Problem: at which biaxial strain in the (001) plane does the volume per atom of SiO2 (rutile) reach 7.82 Å³, within 0.01 Å³? We answer this with PET-MAD-S 1.6+D3(BJ) calculations in UPET 0.3.1. Calculations are available only at the following settings: -0.75, 0, +0.75 and +1.5 %.

A first calculation at 0 % returns 7.73 Å³. Physics tells us that stretching a crystal usually gives it more volume. With the current value too low, the search moves to +1.5 %, which gives 7.90 Å³. Drawing a straight line through the last two points gives an estimate of about +0.79 %. We run the nearest setting, +0.75 %, and get 7.82 Å³. This is within the tolerance, so the search ends.

The table below lists every run described above, in the order in which it was made.

```
strain (%)	volume per atom (Å³)
0	7.73
1.5	7.90
0.75	7.82
```